The question here is at which strain along [010] under uniaxial stress the volume per atom of WMoN2 (Pmm2) reaches 9.996 Å³, within 0.005 Å³, and we answer it with PBEsol calculations in Quantum ESPRESSO. Now, runs can be done at -0.75, 0, +0.75 and +1.5 %, but not at any other setting.

Our opening run at +1.5 % yields 10.065 Å³. The value so far is too high, and since stretching a crystal usually gives it more volume, the next setting to try is +0.75 %, which gives 10.030 Å³. A straight line through the last two runs reaches the target at about +0.02 %. The nearest setting we can use is 0 %, and it gives 9.999 Å³. That is within the tolerance of the target, so the search stops here.